## Tuning the volume per atom of InAs (zinc blende) by varying the isotropic strain

At what isotropic strain does the volume per atom of InAs (zinc blende) reach 32.29 Å³, to within 0.20 Å³? We answer this with calculations using PBE in the unnamed plane-wave code. The runs are restricted to -2.38, -2.03, 0 and +2.81 %, and no other settings can be used.

We start at 0 %, which gives 29.60 Å³.

Our value is too low. It is known that a stretched lattice has more volume per atom, so the search continues with +2.81 %. This gives 32.16 Å³.

The target of 32.29 Å³ is met within the tolerance, and the search ends here.